Calculations with PBEsol, carried out in VASP, are used to find the share of Zn replaced by Cd at which ZnSe (zinc blende) has a maximum zone-centre vibration frequency of 209.53 cm⁻¹, to within 2.00 cm⁻¹. At settings other than 0, 25, 50, 75 and 100 %, no runs could be done.

The calculation at 50 % serves as a starting point and gives 201.08 cm⁻¹.

Being too low, the result calls for a change of setting whose direction is not yet known. The run at 25 % gives 210.86 cm⁻¹. Since this value satisfies the tolerance, the search terminates after two runs.